### Locating the biaxial strain in the (001) plane at which CdS (zinc blende) reaches the wanted mean nearest-neighbour distance

Goal: find the biaxial strain in the (001) plane at which the mean nearest-neighbour distance of CdS (zinc blende) reaches 2.5105 Å, within 0.0008 Å. We run PBEsol calculations in Quantum ESPRESSO. The setup allows runs at -3.6, -2.4, -1.2 and 0 % and at no other settings.

The run at 0 % gives 2.5264 Å. We know that stretching a crystal usually moves its atoms apart. With the value too high, the next setting is -1.2 %, and it returns 2.5212 Å. We fit a straight line to the last two runs, which hits the target near -3.7 %. The run at -3.6 %, closest to that, gives 2.5105 Å. That lies close enough to 2.5105 Å, and the search ends after three runs.